Screening crystals that contain germanium for a chosen mean nearest-neighbour distance

Our task is to find, among 11 crystals that contain germanium, a crystal with a mean nearest-neighbour distance of 2.594 Å, within 0.050 Å. Each candidate is calculated in turn with r2SCAN+rVV10, using VASP 6.6.1.

The mean atomic mass of each candidate is known beforehand and is listed below.

\begin{tabular}{lrr}
\hline
candidate & structure & mean atomic mass (u) \\
\hline
MgGe5O6 & Pmm2 & 40 \\
Ge3Sn2Pb4C3 & P3m1 & 110 \\
Ti3GeC2 & P6\_3/mmc & 40 \\
ZrSi3GeSnN8 & Pm & 34 \\
Ge2Sn2Se3S & Pm & 81 \\
GeH4 & P2\_12\_12\_1 & 15 \\
SiGe & Pmma & 50 \\
Sc2Ge2O5 & P-3m1 & 35 \\
GeBi2Te4 & I-4m2 & 143 \\
Ge3Bi2Te6 & R3m & 127 \\
GeSe & Pnma & 76 \\
\hline
\end{tabular}

Since earlier results for crystals that contain germanium mostly pair a higher mean atomic mass with a larger mean nearest-neighbour distance, we can use the mean atomic mass to steer the search among these candidates.

The first candidate is SiGe, and the calculation gives a mean nearest-neighbour distance of 2.383 Å.

To raise the result, a candidate with a higher mean atomic mass is selected: Ge2Sn2Se3S (81 u), giving 2.581 Å.

With this result inside the tolerance, we have found the crystal we were looking for.